# Finding the strain along [001] under uniaxial stress that gives HfNb2MoC4 (C2/m) its wanted transverse strain

The task: find the strain along [001] under uniaxial stress that gives HfNb2MoC4 (C2/m) a transverse strain of -0.40 %, within 0.04 %. We use MS-PBEl in VASP. Only the settings -1.5, -0.75, +0.75 and +1.5 % are available for a run, and the search stays within them.

At -0.75 %, the first calculation yields 0.20 %. The current result is too high. Since a crystal that is stretched in one direction usually shrinks across it, the next run moves to +0.75 %, which gives -0.19 %. Drawing a straight line through the last two results, we expect the target at about +1.56 %. The closest setting we can use is +1.5 %, which yields -0.38 %. The result falls within the tolerance, which completes the search.